### A crystal with the wanted formation energy among crystals that contain hafnium

Target: a formation energy of -0.91 eV/atom, within 0.10 eV/atom, among 14 crystals that contain hafnium. Each candidate is calculated separately with SevenNet-l3i5 in SevenNet 0.13.0.

For reference, the mean atomic mass of each candidate, known beforehand:

```
candidate,structure,mean atomic mass (u)
Hf3TiO8,C222,59
Zr2HfNbSe8,Pmm2,90
Sr3Hf2NbO9,P4/mmm,57
HfTiCr2N2,Pm,60
HfCrSb2,P-3m1,119
Hf2TiCN2,Imm2,74
HfTaC2,P-3m1,96
NaLaHf2O6,Fm-3m,61
SrMgHfTiO6,Pmm2,43
Sr2HfRuO6,C2/m,55
SrHfO3,Imma,63
HfTa5N6,P-62m,97
Zr3HfSe8,I-42m,90
HfVMo2,P2/m,105
```

The choice leans on earlier results for crystals that contain hafnium, where a higher mean atomic mass has mostly meant a higher formation energy.

Candidate 1 is HfVMo2, with a formation energy of 0.04 eV/atom. That's too high, so next is a crystal with a lower mean atomic mass: Zr2HfNbSe8, at 90 u. It gives -0.91 eV/atom. This crystal fits the target of -0.91 eV/atom. The search ends here.